For NaS (P6_3/mmc), we look for the biaxial strain in the (11-20) plane at which the mean nearest-neighbour distance comes to 2.5022 Å, allowing a deviation of 0.0020 Å. Each run uses PET-MAD-S 1.6 in UPET. Calculations are available only at the following settings: -3, -1.5, 0, +1.5 and +3 %.

Starting at +3 %, the calculation yields 2.5289 Å. So far the result is too high. We know that stretching a crystal usually moves its atoms apart. Following that, the next run uses 0 % and yields 2.5170 Å. The linear estimate from the last two runs is about −3.7 %. Taking the nearest setting, −3 %, we find 2.4855 Å. Drawing a straight line through the last two points gives an estimate of about −1.4 %. We run the nearest setting, −1.5 %, and get 2.5009 Å. That value lies close enough to the target of 2.5022 Å, and the search stops after four runs.